The question was which of 12 crystals that contain tellurium has a Young's modulus of 39.89 GPa, within 2.00 GPa. The Young's modulus was calculated with PET-OMat-S in UPET 0.3.1, for one candidate at a time. For each candidate the volume per atom was known beforehand from earlier calculations, as shown in the following table.

```
candidate,volume per atom (Å³)
Mn2HgTe3 (Imm2),33.401
Mg2Cd2Te3S (Pmm2),32.365
Hg6TeSeS4 (P3m1),29.186
Ni2TeCS2 (P2_1),15.687
Al3InCu2Au2Te8 (C2),30.223
Mg3ZnCdTe5 (Pm),33.885
Hg7Te5Se2 (R3m),35.181
Ga4TeSeS2 (Pm),27.073
Mg8Te2Se3S3 (P3m1),27.114
Al4Te3 (R-3m),24.794
MgMnTeSe (Cm),23.134
LiVTe2 (R-3m),23.613
```

Earlier results for crystals that contain tellurium show that those with a larger volume per atom mostly have a lower Young's modulus, and this was used to guide the choice of candidates. The first candidate taken was Mg3ZnCdTe5, and its Young's modulus came out as 35.70 GPa. To bring the result up, Mg2Cd2Te3S was taken next, as its volume per atom of 32.365 Å³ is smaller. It gave 37.16 GPa. The last two results, joined by a straight line, reach the target at a volume per atom of about 29.523 Å³. The candidate nearest to this, Hg6TeSeS4 (29.186 Å³), gave 38.81 GPa. With this value the target of 39.89 GPa is reached within the tolerance, and this crystal was taken as the answer after three runs.